We have 12 crystals that contain yttrium and want one whose density is 9.19 g/cm³, plus or minus 0.20 g/cm³. One candidate at a time, we calculate it with PBEsol in SIESTA. For each candidate the mean atomic mass is already available, as listed below.

| candidate | structure | mean atomic mass (u) |
|---|---|---|
| YNiBi | half-Heusler | 119 |
| Y2ZnS4 | spinel | 53 |
| YScIn2N4 | I-4m2 | 52 |
| YTl3 | Cu3Au type | 176 |
| YGaRh3 | cubic perovskite | 93 |
| YScN2 | R-3m | 40 |
| YSc2N3 | P4/mmm | 37 |
| Cs2NaYF6 | Fm-3m | 49 |
| YAu2P2 | I4/mmm | 109 |
| Y2ScInN4 | I-4m2 | 49 |
| YB6 | Pm-3m | 22 |
| YPdSb | half-Heusler | 106 |

For crystals that contain yttrium, the mean atomic mass and the density have mostly risen together in earlier results: a higher mean atomic mass, a higher density. That tells us where to look next.

The first candidate is YGaRh3, which gives 8.37 g/cm³.

The value is below the target, so we move to YPdSb, with its higher mean atomic mass of 106 u. It gives 7.57 g/cm³.

Against what the rule of thumb suggests, YPdSb takes us further from the target, which shows the mean atomic mass isn't the whole story. Since that's too low, we look for a higher mean atomic mass. For YNiBi the mean atomic mass is 119 u, and the result is 9.06 g/cm³.

Since the result is within the tolerance of the target value, this is the crystal we wanted.